Among 8 crystals that contain silicon, we look for one whose effective hole mass equals 1.365 mₑ within 0.100 mₑ. The unnamed code calculates the effective hole mass at the PBE level for one candidate at a time.

The following table gives the band gap of the candidates, taken from earlier calculations.

```
candidate         band gap (eV)
Na4SiGeS6 (Cm)            2.311
LuScSi2O7 (C2)            4.640
K2ZnSiSe4 (I-4)           2.210
Si2GeCO8 (C2)             4.508
HfSiGe2O8 (Pmmm)          1.373
MgSi2GeO7 (C2)            3.726
SiSnC2 (P6_3mc)           1.131
SiGe2Sn3C6 (Cm)           1.177
```

Within crystals that contain silicon, a larger band gap mostly means a larger effective hole mass, as earlier results show. This trend steers the selection.

1. The search begins with MgSi2GeO7. Its effective hole mass comes out at 2.858 mₑ.
2. The result exceeds the target. We move to a smaller band gap and take K2ZnSiSe4 (2.210 eV), which yields 0.752 mₑ.
3. A straight line through the last two results puts the target at a band gap of about 2.651 eV. The closest remaining candidate is Na4SiGeS6, at 2.311 eV, and it gives 1.589 mₑ.

After three runs, the search stops with no hit. The rule that guides it points to a band gap from 2.210 eV to 2.311 eV, and the remaining candidates all lie outside that window. Na4SiGeS6 comes closest, with 1.589 mₑ.